Calculations with GFN1-xTB in tblite 0.8.0 were made to find at which biaxial strain in the (0001) plane the mean nearest-neighbour distance of Al3AsP2 (P3m1) would come to 2.3642 Å, with a tolerance of 0.0020 Å. Only the settings -3.6, -2.4, -1.2 and 0 % were open to calculation.

A first run was made at 0 %. It gave 2.3888 Å. So far the result had been too high. It is known that stretching a crystal usually moves its atoms apart. The search therefore moved to -1.2 %, and this gave 2.3767 Å.

By a linear estimate through the last two points, the target lay at about -2.4 %. At -2.4 %, the nearest setting that could be used, the result was 2.3650 Å. With 2.3650 Å at -2.4 %, the target was met, and no further runs were needed. The search had taken three runs.